For ScVSiGe (Pmc2_1), the question is which biaxial strain in the (100) plane gives a mean nearest-neighbour distance of 2.506 Å, to within 0.001 Å. It is answered with PET-MAD-S 1.6 calculations in UPET. No settings other than -2.4, -1.6, -0.8 and 0 % are available for calculation.

First run: 2.512 Å at -0.8 %.

The value so far is too high. Since stretching a crystal usually moves its atoms apart, the next setting is -2.4 %, which gives 2.498 Å.

A straight line through the last two runs reaches the target at about -1.49 %. The nearest available setting is -1.6 %, which gives 2.505 Å.

That is close enough to 2.506 Å, and the search finishes here.